This entry searches for the biaxial strain in the (100) plane at which NbPd3 (I4/mmm) has a strain normal to the plane of -0.931 %, within 0.200 %. All runs use r2SCAN in VASP. Runs are available only at -1.6, -0.8, +0.8 and +1.6 %.

The search starts at -0.8 %. The result is 1.029 %. Current value: too high. It is known that a crystal that is stretched in a plane usually gets thinner across it. That points to +0.8 %, which gives -1.008 %.

This is within the tolerance. The search ends. Interpolating between the runs gives about +0.740 % for exactly -0.931 %.